Finding a target net spin moment per atom within crystals that contain iridium

The search covers 15 crystals that contain iridium. Goal: a net spin moment per atom of 0.64 μB, within 0.06 μB. Each candidate is run separately with r2SCAN in VASP. The crystal structures were relaxed beforehand with PBE.

The density of states near the Fermi level of every candidate is known from earlier calculations and listed below.

| candidate | DOS within 0.2 eV of the Fermi level (states/eV per atom) |
|---|---|
| Sr2IrS2O2 (Imm2) | 0.3 |
| Co2NiIr (Pmm2) | 0.8 |
| IrWO5 (Amm2) | 0.2 |
| CoIr (R-3m) | 1.2 |
| Al3CoNiIr (P4mm) | 0.3 |
| Co2AgIr (P3m1) | 0.7 |
| Co2NiIr (Pmmm) | 1.0 |
| Fe2NiIr (P3m1) | 1.2 |
| FeIr3 (Cu3Au type) | 0.8 |
| FePt2Ir (Heusler) | 1.0 |
| Co3Ir (R-3m) | 0.9 |
| CoIrRu (Imm2) | 1.0 |
| BaMnIrAs2 (I-4m2) | 0.6 |
| Al4CoRhIr2 (P4/mmm) | 0.2 |
| Co3Ir2 (Immm) | 1.1 |

The choice rests on earlier results for crystals that contain iridium. There, the net spin moment per atom is mostly larger where the density of states near the Fermi level is higher. A first run on Co2AgIr returns a net spin moment per atom of 1.09 μB. The last result is above the target, so the search moves to a lower density of states near the Fermi level. Sr2IrS2O2, with 0.3 states/eV per atom, gives 0.14 μB. A straight line through the last two results puts the target at a density of states near the Fermi level of about 0.5 states/eV per atom. Closest among those left is BaMnIrAs2 (0.6 states/eV per atom), which gives 0.62 μB. With this result, the crystal sought is identified.